The question is at which pressure the lattice parameter a of Si3N4 (Fd-3m) comes to 7.75 Å, within 0.01 Å. The runs use PBE in VASP 6.6.1. Only the settings 0, 4, 8 and 16 GPa can be computed.

The search starts at 0 GPa. The result is 7.79 Å.

Result so far: too high. From physics, pressure usually shortens the lattice parameters. The search therefore continues with 8 GPa, which gives 7.72 Å.

A straight line through the last two runs reaches the target at about 4.6 GPa. The nearest available setting is 4 GPa. It gives 7.75 Å.

This is within the tolerance. The search ends.